Which value of the share of S replaced by Se brings ZrS2 (single layer) to the wanted ionisation energy

My goal was an ionisation energy of 5.873 eV for ZrS2 (single layer), within 0.040 eV, by adjusting the share of S replaced by Se. I did the calculations in VASP 6.6.1 at the PBE level. Of all the settings, only 0, 25, 50, 75 and 100 % are open to me for runs.

At 0 %, the first result was 6.452 eV. The value from my first run was too high, and that run had used the last setting available in that direction. That left one side only, so I tried 50 % and got 5.858 eV. This is close enough to 5.873 eV, and the search ended with that run.